The aim of this search is to find the pressure at which the volume per atom of GeSn (wurtzite) reaches 27.771 Å³, within 0.040 Å³. Each setting is checked by a calculation with PBEsol in the unnamed code. Calculations are limited to a fixed set of settings, namely 0, 0.5, 1 and 1.5 GPa.

The first run, at 0 GPa, gives 28.537 Å³. The value obtained so far is too high. Because pressure lowers the volume per atom, the search moves to 0.5 GPa, which gives 28.275 Å³.

From the last two points, a linear estimate places the target at roughly 1.46 GPa. The run at 1.5 GPa, the closest setting on offer, returns 27.788 Å³. Since the result falls inside the tolerance, the search is complete after three runs.

Each run mentioned above appears in the table below, listed in the order of execution.

| pressure (GPa) | volume per atom (Å³) |
|---|---|
| 0 | 28.537 |
| 0.5 | 28.275 |
| 1.5 | 27.788 |